Finding the biaxial strain in the (010) plane that gives Fe2Co (Fmmm) a desired density

Here the question is at which biaxial strain in the (010) plane the density of Fe2Co (Fmmm) comes to 8.356 g/cm³ (within 0.020 g/cm³). Calculations with PET-OMat-S in UPET 0.3.1 provide the answer. Runs are available at -1.5, -0.75, 0, +0.75 and +1.5 % and at no other settings.

At 0 %, the starting point, the result is 8.238 g/cm³.

The value so far is too low. Since stretching a crystal usually lowers its density, the next run moved to −1.5 %, which gave 8.415 g/cm³.

The linear estimate based on the last two runs is about −1.00 %. Running at −0.75 %, the nearest setting on offer, gives 8.323 g/cm³.

No available setting meets the tolerance. The target of 8.356 g/cm³ lies between the results for the neighbouring settings −1.5 % and −0.75 %, but neither is close enough. The nearer of the two is −0.75 %, at 8.323 g/cm³, and a straight line between the two results reaches the target at about −1.02 %.

All of the runs described above are summarised in the following table, in chronological order.

```
strain (%),density (g/cm³)
0,8.238
-1.5,8.415
-0.75,8.323
```